Calculations with PBEsol in the unnamed code are used to find the share of Si replaced by Sn at which the volume per atom of Si5Ge4C (Imm2) is 23.6 Å³, within 0.4 Å³. Calculations can be carried out only at 0, 40, 60, 80 and 100 %.

Starting at 40 %, the calculation returns 20.9 Å³.

The value falls short of the target. Since one run does not indicate the direction of change, a second calculation is made at 80 %. It gives 23.8 Å³.

This meets the target: at 80 % the value is 23.8 Å³, after two runs in total.

From interpolation between the calculated points, a value of exactly 23.6 Å³ corresponds to about 77.2 %.